Problem: at which biaxial strain in the (0001) plane does the density of ZnO (wurtzite) reach 5.75 g/cm³, to within 0.01 g/cm³? This is answered by calculations with PBEsol in VASP. The runs are restricted to -0.8, 0, +0.8 and +1.6 %, and no other settings are available.

At 0 % the result is 5.70 g/cm³.

The value so far is too low. Since stretching a crystal usually lowers its density, the next setting to try is -0.8 %, which gives 5.74 g/cm³. That is close enough to the target, so we stop here.